Among 10 films with (001) faces that contain nickel, a crystal with a work function of 4.18 eV, within 0.03 eV, was sought. The work function was calculated for one candidate at a time with optB88-vdW in CP2K 2026.2.

The candidates and their mean nearest-neighbour distances, as obtained in earlier calculations, are as follows.

```
candidate                          film  mean nearest-neighbour distance (Å)
ZrHfNi2(001)     8 Å, Zr at the surface                               2.5856
NiSi(001)       11 Å, Ni at the surface                               2.2813
Ni3IrSi4(001)   11 Å, Ir at the surface                               2.2991
Ni3PtSi4(001)   11 Å, Pt at the surface                               2.3002
HfTiNi2(001)     8 Å, Ti at the surface                               2.4842
HfNi(001)        8 Å, Hf at the surface                               2.5748
HfNi3Si4(001)   11 Å, Hf at the surface                               2.3441
Ni3PdSi4(001)   11 Å, Pd at the surface                               2.2944
Al2NiCuAg(001)   9 Å, Ni at the surface                               2.4131
CoNi3Si4(001)   11 Å, Co at the surface                               2.2750
```

Among films with (001) faces that contain nickel, a larger mean nearest-neighbour distance has mostly gone with a smaller work function in earlier results, and the selection was made accordingly.

First, Ni3PtSi4(001) was calculated. The result is 4.93 eV. The result is too high. The next candidate, ZrHfNi2(001), has a larger mean nearest-neighbour distance (2.5856 Å) and gives 4.16 eV. The result matches the target of 4.18 eV within the tolerance, so this is the crystal sought.